**Strain along [0001] under uniaxial stress required for a target Fermi velocity in MnCo (WC type)**

The strain along [0001] under uniaxial stress at which the Fermi velocity of MnCo (WC type) reaches 3.159 ×10⁵ m/s, within 0.005 ×10⁵ m/s, is sought by calculations with TPSS in Quantum ESPRESSO. The geometries used here were obtained from an earlier relaxation with r2SCAN. Calculations can be carried out at -3, -1.5, 0, +1.5 and +3 % and at no other settings.

The initial calculation is performed at +3 % and yields 3.127 ×10⁵ m/s. 0 % was chosen next and gave 3.169 ×10⁵ m/s. It was selected because the first run, made at an extreme setting, gave a value that was too low, which leaves only the settings on one side. A run at +1.5 % follows, as the target lies between the results at 0 % and +3 %. The value obtained is 3.146 ×10⁵ m/s. The search ends without a setting being found. The results for 0 % and +1.5 %, which are neighbours among the available settings, enclose 3.159 ×10⁵ m/s, yet both lie outside the tolerance. 0 % comes closest, at 3.169 ×10⁵ m/s. By linear interpolation, 3.159 ×10⁵ m/s would be reached at about +0.7 %.